The question: at which share of F replaced by Br does the shear modulus of NaF (rock salt) reach 23.81 GPa, within 2.00 GPa? We answer it with PBE calculations in GPAW. Only 0, 25, 50, 75 and 100 % can be used as settings.

The first run is at 75 %. It gives 12.63 GPa.
That is below the target. A single run cannot tell the direction, so we also try 25 %. It gives 19.05 GPa.
The last step went the right way, but not far enough. So we go further, to 0 %. This gives 29.37 GPa.
We stop here with no setting found. The results for 0 % and 25 % lie on either side of 23.81 GPa, and no setting lies between them. Both miss the tolerance. The closest result is 19.05 GPa, from 25 %. The target would be reached at about 13 % on a straight line.